# Searching films with (110) faces that contain ruthenium for a target work function

We screened 15 films with (110) faces that contain ruthenium for a work function of 4.82 eV, within 0.04 eV, by calculating one candidate at a time with PBE in GPAW 26.7.0.

Earlier calculations had provided the mean nearest-neighbour distance for every candidate, as summarised in the following table.

| candidate | crystal structure | film | mean nearest-neighbour distance (Å) |
|---|---|---|---|
| TaAlNiRu(110) | P4mm | 10.7 Å | 2.553 |
| Fe3Ni5Ru2(110) | – | 9 Å, Ru at the surface | 2.494 |
| TiTaRu2(110) | P4/mmm | 4.4 Å | 2.578 |
| HfTiRu2(110) | – | 9 Å, Ti at the surface | 2.643 |
| Al3NiRu(110) | I4mm | 8.7 Å | 2.488 |
| TiRu(110) | CsCl type | 10.9 Å | 2.617 |
| LiGa2Ru(110) | Heusler | 4.3 Å | 2.563 |
| HfAlRu2(110) | – | 9 Å, Al at the surface | 2.638 |
| ZrHfRu2(110) | – | 9 Å, Zr at the surface | 2.745 |
| Al3Ru5Si2(110) | – | 11 Å, Si at the surface | 2.543 |
| Fe2RhRu(110) | – | 8 Å, Rh at the surface | 2.542 |
| Hf2NiRu(110) | Heusler | 11.4 Å | 2.716 |
| Ir2Ru5(110) | – | 9 Å, Ir at the surface | 2.628 |
| YRuBi(110) | half-Heusler | 7.1 Å | 2.760 |
| Al2CuRu(110) | P4/mmm | 4.3 Å | 2.568 |

For films with (110) faces that contain ruthenium, earlier results indicated that the work function was mostly smaller when the mean nearest-neighbour distance was larger. The choice of candidates followed this trend. For Al3Ru5Si2(110), calculated first, the work function came out as 4.75 eV. To raise the result, we selected Fe2RhRu(110), whose mean nearest-neighbour distance of 2.542 Å was smaller, and obtained 4.81 eV. The search among crystals ended here, as this candidate matched the target within the tolerance.